Control of the mean nearest-neighbour distance of WMoO4 (single layer) by share of O replaced by S

The target is a mean nearest-neighbour distance of 2.3814 Å ± 0.0200 Å for WMoO4 (single layer). The required share of O replaced by S is found from PBEsol runs in Quantum ESPRESSO. Calculations are available only at 0, 25, 50, 75 and 100 %.

The run at 75 % returns 2.2233 Å.

This is too low, and one run does not show the direction, so a second run follows at 25 %. It gives 2.0786 Å.

The step went the wrong way, so 100 %, on the other side, follows. It gives 2.3935 Å.

With this result within tolerance, the search for 2.3814 Å ends.